## Tuning the density of AlB7N8 (P-6m2) by pressure

To find the pressure giving AlB7N8 (P-6m2) a density of 2.390 g/cm³ (tolerance 0.008 g/cm³), a series of r2SCAN+D3(BJ) calculations was run in GPAW. Calculations are available only at the following settings: 0, 1, 2 and 3 GPa.

The first run, at 0 GPa, gives 2.272 g/cm³.
The current result is too low. Since pressure raises the density, the next run uses 2 GPa, on the side this indicates. It gives 2.392 g/cm³.
This is within the tolerance, and the search ends.